Here we're looking for the biaxial strain in the (0001) plane that gives Sb2TeSeS (R3m) a band gap of 0.82 eV, within 0.01 eV. The calculations are done with GLLB-SC in GPAW. The structures themselves were relaxed beforehand with PBE+D3(BJ). We can only run it at -0.75, 0, +0.75 and +1.5 %, so those are the settings to pick from.

We start at 0 % and get 0.87 eV. The value is above the target, but one run doesn't tell us which way to move. At -0.75 % we get 0.90 eV. From a straight line through the last two runs, the target should be around +1.25 %. We run at +1.5 %, the nearest available setting, and get 0.72 eV. The results at 0 % and +1.5 % straddle the target, so we go to +0.75 %, between the two, and get 0.82 eV. This result meets the target within the tolerance, and with four runs made, we're finished.

Here are all the runs from above, in the order we did them.

```
strain (%)  band gap (eV)
0                    0.87
-0.75                0.90
1.5                  0.72
0.75                 0.82
```